Finding a target minimum direct gap among crystals that contain arsenic

Among 14 crystals that contain arsenic, we looked for one with a minimum direct gap of 0.929 eV, within 0.040 eV. The minimum direct gap was calculated with HSE06@PBE in GPAW, candidate by candidate. Before these calculations, the structures were relaxed with PBEsol.

The mean atomic mass did not need calculating. It was known for all candidates, as follows.

```
candidate	structure	mean atomic mass (u)
AlGa2As3	I-4m2	65.2
NaLaMg4As4	P2/m	55.9
Ga2AsN	Cm	57.1
Li3AsO4	Pmn2_1	20.0
Ga5InAs3P3	Cm	65.1
Ga4As3P	Cm	66.8
Ga5InAs6	P31m	76.1
Al5As2P3	Imm2	37.8
OsAs2	Pnnm	113.4
Ga4SbAsP2	Pmm2	67.2
Ga5InAs6	Cm	76.1
InB5As6	Cm	51.5
Al8BiAs7	Pmm2	59.3
BaLiAs	P-6m2	73.1
```

The choice followed earlier results for crystals that contain arsenic. In these, the minimum direct gap was mostly smaller where the mean atomic mass was higher. The search began with BaLiAs, which gave 1.236 eV. Too high. The next candidate needed a higher mean atomic mass. Ga5InAs6 (P31m) had 76.1 u and gave 0.951 eV. That result lay within the tolerance. This was the crystal looked for, found after two runs.